At which thickness of a film with (110) faces does the electron affinity of Cs2SnCl6 (Fm-3m) come to 4.23 eV, within 0.03 eV? Calculations with PBEsol+D3(BJ) in SIESTA answer this. The calculations use crystal structures relaxed beforehand with another method, r2SCAN. Only the settings 3.7, 7.3, 11 and 14.6 Å are available for this search.

A first run at 7.3 Å returns 4.00 eV. The result lies below the target. A second run at 11 Å shows the direction and gives 4.22 eV. This lies within the tolerance, so the search stops here.